**A target minimum direct gap among films that contain calcium**

Among 12 films that contain calcium, we look for one with a minimum direct gap of 3.1 eV, to within 0.2 eV. Each candidate is calculated in turn with PBE, using GPAW.

The following table lists the mean nearest-neighbour distance for each candidate, taken from earlier calculations.

\begin{tabular}{lrrr}
\hline
candidate & crystal structure & film & mean nearest-neighbour distance (Å) \\
\hline
BaCaF4(11-20) & R-3m & 4.2 Å & 2.3262 \\
Ca2TeSe(11-20) & R-3m & 6.5 Å & 2.9991 \\
CaTa2O6(100) & P4\_2/mnm & 9.8 Å & 1.9675 \\
Sr3Ca6BiAs2P3(110) & – & 9 Å, As at the surface & 2.8926 \\
CaCdF4(100) & Pmmn & 3.9 Å & 2.2437 \\
CaSe(001) & rock salt & 14.9 Å & 2.9499 \\
SrCaGe(001) & Pnma & 18.4 Å & 3.1019 \\
CaGa2GeTe(11-20) & P6\_3mc & 4.2 Å & 2.6405 \\
CaCuP(11-20) & P6\_3/mmc & 6.1 Å & 2.4725 \\
CaAl2SiPb(11-20) & P3m1 & 8.7 Å & 2.6684 \\
Sr3Ca2O5(001) & – & 13 Å, Ca at the surface & 2.4353 \\
CaMgF4(010) & Cmmm & 10.7 Å & 2.0729 \\
\hline
\end{tabular}

Among films that contain calcium, a larger mean nearest-neighbour distance has mostly gone with a smaller minimum direct gap in earlier results. We use this to decide which candidate to try.

Our first choice is SrCaGe(001). The result is 0.2 eV.

Too low. The next candidate, CaGa2GeTe(11-20), has a smaller mean nearest-neighbour distance of 2.6405 Å and gives 0.7 eV.

The result falls short of the target. Next comes CaCdF4(100), with a smaller mean nearest-neighbour distance of 2.2437 Å, and it gives 4.1 eV.

If we draw a straight line through the last two results, the target falls at a mean nearest-neighbour distance of roughly 2.3604 Å. The closest candidate left is BaCaF4(11-20), at 2.3262 Å, which yields 5.7 eV.

The result for BaCaF4(11-20) moved away from the target, against the rule of thumb, so the mean nearest-neighbour distance is not all that counts. We continue with the search. We are above the target, so we move to a larger mean nearest-neighbour distance and take CaCuP(11-20) (2.4725 Å). The result is 0.5 eV.

Treating the last two results as lying on a straight line, we expect the target near a mean nearest-neighbour distance of 2.3994 Å. We take Sr3Ca2O5(001), whose mean nearest-neighbour distance of 2.4353 Å is closest, and get 3.0 eV.

Sr3Ca2O5(001) meets the target with 3.0 eV, after six runs.